This search looks for the strain along [1-100] under uniaxial stress at which the uniaxial stress of Si4GeSn (P3m1) equals 0.80 GPa, with a tolerance of 0.20 GPa. The calculations are done with PBE in VASP. No setting other than -1.5, -0.75, +0.75 and +1.5 % is available for a run.

A first calculation at -1.5 % yields -1.72 GPa. The current result is too low, and more stretching needs more tensile stress. This points to -0.75 % as the next setting. The run there gives -0.94 GPa. By a linear estimate from the two most recent runs, the target lies at about +0.92 %. At +0.75 %, the nearest available setting, the result is 0.93 GPa. This is within the tolerance, and the search ends.

All runs are collected in the following table, in chronological order.

| strain (%) | uniaxial stress (GPa) |
|---|---|
| -1.5 | -1.72 |
| -0.75 | -0.94 |
| 0.75 | 0.93 |